### Selecting from crystals of space group R3m by mean nearest-neighbour distance

The search covers 15 crystals of space group R3m, with a mean nearest-neighbour distance of 2.57 Å, within 0.04 Å, as the aim. One candidate at a time is calculated with PBEsol in VASP. Already known for each candidate is the mean atomic mass, listed as follows.

| candidate | mean atomic mass (u) |
|---|---|
| NbVSiN | 46.5 |
| MgZn4Te2Se3 | 77.8 |
| Li4ZnAg2Ge | 47.7 |
| Zr3HfCN3 | 63.3 |
| MgZn4Se5 | 68.1 |
| SiSn2C | 69.4 |
| Cs3RbLi2In2Br12 | 84.3 |
| GaB3SbP3 | 39.6 |
| Mg3Hg2SeS4 | 68.1 |
| SbTe3 | 126.1 |
| Ga3B2P5 | 38.6 |
| ZnFeCo4O8 | 34.6 |
| ZnInPS | 60.8 |
| Si3C7 | 16.8 |
| Si7SnC8 | 25.7 |

Since earlier results for crystals of space group R3m mostly pair a higher mean atomic mass with a larger mean nearest-neighbour distance, the search is steered accordingly.

1. The calculation for Mg3Hg2SeS4, taken first, yields 2.49 Å.
2. The result is too low, which points to a higher mean atomic mass. The next candidate is therefore MgZn4Te2Se3, with a mean atomic mass of 77.8 u, and it gives 2.50 Å.
3. This result is too low, so a crystal with a higher mean atomic mass is taken next: Cs3RbLi2In2Br12, with a mean atomic mass of 84.3 u. It gives 2.90 Å.

The results so far, together with the rule that guided the search, place the mean atomic mass of the wanted crystal between 77.8 u and 84.3 u, yet no untried candidate falls in that interval. The closest result, 2.50 Å, belongs to MgZn4Te2Se3, and the search ends here after three runs.